Setting the volume per atom of ScS (rock salt) by variation of biaxial strain in the (001) plane

The question addressed was at what biaxial strain in the (001) plane the volume per atom of ScS (rock salt) would be 18.0 Å³, with a tolerance of 0.1 Å³. It was answered by a series of r2SCAN calculations in GPAW. The calculations were restricted to -1, 0, +1 and +2 %, and no other settings were available.

At 0 %, the initial calculation yielded 17.7 Å³. The current value was too low, and because stretching a crystal usually gives it more volume, the search turned to the side this implied. At +2 % the result was 18.3 Å³. A linear estimate put the target at approximately +1.0 %. The closest setting that could be used was +1 %, where the result was 18.0 Å³. With 18.0 Å³ at +1 %, the target of 18.0 Å³ was met. In total, three runs were made.